HfO2 (P2_1/c): setting the minimum direct gap by biaxial strain in the (001) plane

For HfO2 (P2_1/c), the minimum direct gap depends on biaxial strain in the (001) plane. Which value gives 6.048 eV, within 0.010 eV? HSE06@PBE calculations in GPAW decide. Each crystal structure was first relaxed with PBE, then used in these calculations. For this search, the available settings are -2, -1, 0, +1 and +2 %. Values in between cannot be calculated.

Run one is at 0 %. It yields 5.902 eV. The result is too low. One run says nothing about direction. So −2 % is tried. The result is 6.048 eV. It meets the tolerance. In total the search took two runs.